Among 14 crystals that contain cobalt, the one with a density of 6.5 g/cm³, within 0.2 g/cm³, was sought. The density was calculated for one candidate at a time at the PET-OMat-S level with UPET.

The following table gives the known mean atomic mass for each candidate.

| candidate | structure | mean atomic mass (u) |
|---|---|---|
| Li2CoGeO4 | P2/m | 26.18 |
| Co2CuAg3 | P2/m | 84.17 |
| TiCo6Si6 | P6/mmm | 43.84 |
| CoPt2IrSi8 | R3m | 72.17 |
| Al4Co4NiRu | P4/mmm | 50.34 |
| Co2W | cubic Laves | 100.57 |
| Nb3Co6NiW3 | Cm | 95.58 |
| MnCoCu5Pd | Pmm2 | 67.25 |
| AlCoAg | P3m1 | 64.59 |
| Co10NiPd | P3m1 | 62.87 |
| CoAgGe2 | Pmc2_1 | 78.02 |
| TiAlCo2 | P4/mmm | 48.18 |
| CrInCoCu | P4mm | 72.32 |
| Ti3NbCo8 | R3m | 59.00 |

Candidates were selected with the help of earlier results for crystals that contain cobalt, which show that a higher mean atomic mass mostly coincides with a higher density.

1. Initially, AlCoAg was calculated, and its density was found to be 7.4 g/cm³.
2. As the value was too high, Ti3NbCo8 was taken next because of its lower mean atomic mass of 59.00 u. A value of 7.9 g/cm³ was obtained.
3. With Ti3NbCo8, the result departed from the target despite the rule of thumb, so the mean atomic mass is evidently not decisive on its own. The search was then continued. A crystal with a lower mean atomic mass was required, since the result was too high. For TiAlCo2, with 48.18 u, the calculation yielded 6.4 g/cm³.

Agreement within the tolerance was thereby obtained, and the search among the crystals was ended after three runs.